**Tuning the maximum zone-centre phonon frequency without LO shift of Li2PdO2 (Immm): a search over biaxial strain in the (100) plane**

The aim is to find the biaxial strain in the (100) plane at which the maximum zone-centre phonon frequency without LO shift of Li2PdO2 (Immm) reaches 539.7 cm⁻¹, to within 3.0 cm⁻¹. This is determined from calculations with PET-OMat-S in UPET 0.3.1. Runs can be carried out at 0, +1, +2 and +3 %, and nowhere in between.

At +1 %, the first calculation gives 565.2 cm⁻¹. Too high, but with only one point the direction is unclear. A second run at +2 % gives 540.0 cm⁻¹. That is close enough to the target of 539.7 cm⁻¹, and the search stops after two runs.